Solution: a crystal among films with (100) faces that contain selenium with a set electron affinity

Among 11 films with (100) faces that contain selenium, we look for one with an electron affinity within 0.10 eV of 4.45 eV. Calculations with HSE06@PBE in GPAW are run for one candidate at a time. The crystal structures were relaxed beforehand with PBE. The table below lists the band gap of every candidate, taken from earlier calculations.

| candidate | crystal structure | film | band gap (eV) |
|---|---|---|---|
| KNaSe(100) | Pnma | 8.1 Å | 2.47 |
| Cd3TeSeS(100) | Imm2 | 6.6 Å | 1.90 |
| SiSnSeO3(100) | – | 9 Å, Se at the surface | 0.90 |
| Cs2SeC2SN2(100) | – | 8 Å, Se at the surface | 4.70 |
| Pb2SeS(100) | Pmmn | 8.6 Å | 1.86 |
| Sr3Cd3Ge3Te8Se4(100) | – | 13 Å, Se at the surface | 1.26 |
| Ge4Se5S3(100) | C2 | 15.3 Å | 2.27 |
| Pd3Pt3Se2S4(100) | – | 9 Å, Se at the surface | 0.86 |
| Zn4CdSe4S(100) | Imm2 | 6.1 Å | 2.75 |
| In2SeS(100) | Pmn2_1 | 6.1 Å | 1.38 |
| GaTlTeSe(100) | P4/mbm | 12.7 Å | 1.06 |

For films with (100) faces that contain selenium, earlier results show that band gap and electron affinity mostly move in opposite directions: a larger band gap usually means a smaller electron affinity. The choice follows from this.

First, Zn4CdSe4S(100) is calculated. The result is 3.71 eV. This is too low, so the next candidate should have a smaller band gap: Ge4Se5S3(100), with 2.27 eV. It gives 4.09 eV. A linear estimate based on the last two results points to a band gap of about 1.82 eV. We take Pb2SeS(100), whose band gap of 1.86 eV is closest among those left, and get 3.27 eV. The result for Pb2SeS(100) moved away from the target, against the rule of thumb, so the band gap is not all that counts. The search continues. To bring the value up, we pick a crystal whose band gap is smaller: Pd3Pt3Se2S4(100), at 0.86 eV. The result is 5.18 eV. A straight line through the last two results puts the target at a band gap of about 1.24 eV. Among the remaining candidates, Sr3Cd3Ge3Te8Se4(100) comes nearest, with 1.26 eV, and gives 4.51 eV. Since this result lies within the tolerance, this crystal is the one sought.